At what strain along [0001] under uniaxial stress does the minimum direct gap of Ga2TeSe (P-3m1) come to 0.676 eV, within 0.010 eV? Calculations with r2SCAN+D4 in VASP answer this. The available settings are limited to -3.6, -2.4, -1.2 and 0 %.

The first run, at 0 %, gives 0.966 eV. The value from the first run, made at one end of the range of settings, is too high. The remaining candidates all lie on one side of it. Taking −2.4 % next, we get 0.783 eV. A linear estimate from the last two runs points to about −3.8 %. The nearest setting we can use is −3.6 %, and it gives 0.671 eV. That is within the tolerance, so the search ends here.